To establish the strain along [11-20] under uniaxial stress that gives Mg3Sb2 (P-3m1) a uniaxial stress of -1.14 GPa, within 0.10 GPa, a series of r2SCAN calculations is run in VASP. Calculations are available only at -2, -1, +1 and +2 %.

At +2 %, the starting point, the calculation gives 0.96 GPa.

Because more stretching needs more tensile stress, a value that is too high points to -1 % as the next setting. This run gives -0.56 GPa.

On a linear estimate from the last two points, the target would be met at about -2.1 %. A run at -2 %, the nearest setting available, gives -1.13 GPa.

The result meets the target of -1.14 GPa within the tolerance, so the search stops after three runs.